## Matching a desired effective hole mass within crystals that contain cadmium

The question is which of 8 crystals that contain cadmium has an effective hole mass of 0.381 mₑ, within 0.030 mₑ. Candidates were calculated one after another with PBEsol+D3 using SIESTA 5.4.2. The structures used had been relaxed beforehand with PBE. The minimum direct gap of each candidate, as known from earlier calculations, is listed in the following table.

| candidate | minimum direct gap (eV) |
|---|---|
| ZnCdTeSe (Pm) | 0.602 |
| MgCd4Se5 (R3m) | 0.733 |
| MgZn3Cd2O6 (C222) | 0.568 |
| Mg3CdO4 (P3m1) | 1.095 |
| Cd6SeS5 (P3m1) | 0.752 |
| Be3Cd3Se5S (P3m1) | 1.021 |
| Zn5CdS6 (P3m1) | 1.582 |
| Mg2ZnCdO4 (P3m1) | 0.721 |

Earlier results for crystals that contain cadmium show that those with a larger minimum direct gap mostly have a larger effective hole mass. This relation was used to guide the choice of candidates.

The first candidate is MgCd4Se5, whose effective hole mass was calculated as 0.219 mₑ.

As the value fell short of the target, Be3Cd3Se5S, whose minimum direct gap is larger at 1.021 eV, was calculated next and gave 0.399 mₑ.

The search was accordingly concluded, this crystal being the one that was looked for.